Among 12 crystals of space group P-6m2, a crystal with an elastic constant C11 of 128.4 GPa, within 10.0 GPa, is sought. Candidates are calculated one after the other with LDA in VASP.

Values of formation energy from earlier calculations are given below for each candidate.

| candidate | formation energy (eV/atom) |
|---|---|
| NaVSeS | -1.075 |
| CsBa2PI2 | -1.591 |
| NbW2CN2 | -0.855 |
| NaTaSeS | -1.178 |
| Y4AsPS3 | -1.707 |
| YAlN2 | -1.384 |
| Al6NiRu | -0.441 |
| NaNbSeS | -1.249 |
| CsBa2PBr2 | -1.746 |
| Ba2AgAuBi2 | -0.754 |
| Au2PdPt | 0.009 |
| LaScO3 | -3.556 |

For crystals of space group P-6m2, it is known from earlier results that a higher formation energy mostly goes with a higher elastic constant C11. Candidates are chosen with this in mind.

1. A first calculation was made for YAlN2, giving 214.0 GPa.
2. That is too high, so the next candidate should have a lower formation energy: Y4AsPS3, with a formation energy of -1.707 eV/atom. It gives 126.5 GPa.

The target of 128.4 GPa is met by this crystal, so the search is ended here.